This search determined the share of Li replaced by Na at which the entropy at 298 K of LiCoO2 (R-3m) equalled 14.23 J/(K·mol of atoms) within 0.10 J/(K·mol of atoms), using PBEsol in VASP. Calculations could be carried out only at 0, 33.3, 66.7 and 100 %.

The run at 0 % came first and gave 13.08 J/(K·mol of atoms).

At the outermost setting, the first run had returned a value below the target. The search continued on the one remaining side with 66.7 %, which gave 14.96 J/(K·mol of atoms).

A straight line through the last two runs reached the target at about 41 %. The nearest available setting, 33.3 %, gave 14.16 J/(K·mol of atoms).

The target of 14.23 J/(K·mol of atoms) was thereby met within the tolerance, and the search ended after three runs.

The runs described above are listed below in the order in which they were made.

| share replaced (%) | entropy at 298 K (J/(K·mol of atoms)) |
|---|---|
| 0 | 13.08 |
| 66.7 | 14.96 |
| 33.3 | 14.16 |